Calculations with r2SCAN in VASP 6.6.1 are run on 10 crystals that contain lanthanum, one after the other, until one has a density of states near the Fermi level of 0.332 states/eV per atom within 0.020 states/eV per atom. Before these calculations, all structures had been relaxed with PBEsol. Known values of the mean atomic mass for all candidates:

| candidate | mean atomic mass (u) |
|---|---|
| KLaNb2O6 (P4/mmm) | 46 |
| LaTi2SbO6 (Cm) | 45 |
| LaNi2 (cubic Laves) | 85 |
| LiLaAg2 (P4/mmm) | 90 |
| LaFeO3 (cubic perovskite) | 49 |
| La2NiSiO6 (P4/mmm) | 46 |
| LaGdRu4Si4 (Cmmm) | 81 |
| LaRu2Si2 (I4/mmm) | 79 |
| La2MnFeO6 (R-3) | 48 |
| LaCrGe3 (P6_3/mmc) | 82 |

Among crystals that contain lanthanum, earlier results link a higher mean atomic mass to a higher density of states near the Fermi level in most cases. We use this to choose.

First candidate: LaNi2. Result: 0.557 states/eV per atom. The value is above the target, so we pick a lower mean atomic mass. LaFeO3 has 49 u and gives 0.328 states/eV per atom. This is the crystal sought. The search ends after two runs.